## Tuning the uniaxial stress of Ag3Sb (Pmm2) through the strain along [100] under uniaxial stress

For Ag3Sb (Pmm2), the uniaxial stress is to be brought to -1.08 GPa, within 0.10 GPa, by varying the strain along [100] under uniaxial stress. Calculations with PBEsol in VASP supply the values. Calculations are available only at -1.6, -0.8, +0.8 and +1.6 %.

A first calculation at -0.8 % yields -0.62 GPa.

The value so far is too high. Since more stretching needs more tensile stress, the next setting is -1.6 %. It gives -1.34 GPa. No setting meets the tolerance. The target of -1.08 GPa lies between the results for -1.6 % and -0.8 %, which are neighbouring settings, but neither result is close enough. The closer is -1.6 %, with -1.34 GPa. A straight line between the two results reaches the target at about -1.31 %.